### Which strain along [110] under uniaxial stress brings Si (diamond) to the wanted transverse strain?

We calculate the transverse strain of Si (diamond) with PBEsol in GPAW 26.7.0 at several values of the strain along [110] under uniaxial stress, and stop when it reaches 0.207 % within 0.040 %. We restrict the search to -2, -1, +1 and +2 %, since the setup allows runs at these settings only.

The first run, at +1 %, gives -0.222 %.

The result so far is too low. Since a crystal that is stretched in one direction usually shrinks across it, the search moves to -1 %, which gives 0.220 %. This falls within the tolerance, which completes the search in two runs.